Finding a crystal with a wanted basal-plane lattice thermal conductivity at 300 K among crystals of space group I-4m2 that contain phosphorus

Sought: a crystal among 14 crystals of space group I-4m2 that contain phosphorus with a basal-plane lattice thermal conductivity at 300 K of 38.95 W/(m K), to within 3.00 W/(m K). Calculations use PBEsol in VASP, one candidate after another. The table lists the transverse speed of sound for each candidate, taken from earlier calculations.

| candidate | transverse speed of sound (km/s) |
|---|---|
| B3PN2 | 8.7 |
| Al2InP2N | 3.4 |
| AlGa2As2P | 3.2 |
| AlGa2AsP2 | 3.4 |
| Al2GaP3 | 4.0 |
| Ga3SbP2 | 3.0 |
| In3SbP2 | 2.2 |
| GaIn2AsP2 | 2.6 |
| Ga3As2P | 3.1 |
| Ga3AsP2 | 3.3 |
| Ga2InAsP2 | 2.9 |
| GaB2P3 | 5.3 |
| In3P2N | 2.5 |
| Al2InP3 | 3.5 |

Earlier results for crystals of space group I-4m2 that contain phosphorus link transverse speed of sound and basal-plane lattice thermal conductivity at 300 K: where the transverse speed of sound is higher, the basal-plane lattice thermal conductivity at 300 K is mostly higher. This rule guides the search. First up is Ga2InAsP2, with a result of 33.56 W/(m K). That lies below the target. Choosing a higher transverse speed of sound leads to Ga3As2P, at 3.1 km/s, which gives 34.53 W/(m K). That is too low, so a crystal with a higher transverse speed of sound comes next: Ga3AsP2, with 3.3 km/s. It gives 40.92 W/(m K). It is therefore the crystal that was sought, and no further candidates need checking.